La2I3Cl3 (Amm2): strain along [100] under uniaxial stress required for a target uniaxial stress

For La2I3Cl3 (Amm2), the aim is a uniaxial stress of -0.8 GPa, within 0.1 GPa, by adjusting the strain along [100] under uniaxial stress. Each run is calculated with PBE+D3(BJ) in the unnamed code. No settings other than -1.5, -0.75, +0.75 and +1.5 % were accessible to the calculations.

At -0.75 %, the first run yields -0.4 GPa. It is known that more stretching needs more tensile stress. As the current value is too high, the next run uses -1.5 % and gives -0.8 GPa. This falls within the tolerance, which concludes the search.